This search goes through 9 sheets that contain tellurium, calculating one effective electron mass at a time with rev-vdW-DF2 in Quantum ESPRESSO, until one comes within 0.009 mₑ of 0.115 mₑ.

Earlier calculations give the minimum direct gap for every candidate, as shown in the following table.

```
candidate	form	minimum direct gap (eV)
WTe2	single layer	1.1
Sn2BiSb3Te8	single layer	0.9
Pb2TeSe	single layer	0.9
CdPTe3	single layer	0.7
Ge2Sn2TeS3	single layer	0.9
Ge2BiSb3Te8	single layer	0.6
HgPbTe2	single layer	0.5
Bi3SbTe6	2 layers	0.5
InSiTe3	single layer	0.8
```

For sheets that contain tellurium, a larger minimum direct gap has mostly gone together with a larger effective electron mass in earlier results, and this helps us decide which candidate to try.

The search starts with InSiTe3, which gives 0.337 mₑ.

Since the result is above the target, we look for a smaller minimum direct gap. HgPbTe2, at 0.5 eV, gives 0.058 mₑ.

Drawing a straight line through the previous two points, the target should be near a minimum direct gap of 0.6 eV. The nearest remaining candidate is Ge2BiSb3Te8, at 0.6 eV, which gives 0.094 mₑ.

The linear estimate from the last two results is a minimum direct gap of about 0.7 eV. The closest remaining candidate is CdPTe3, with 0.7 eV, and it yields 0.121 mₑ.

The search ends here, as this crystal matches what we were looking for.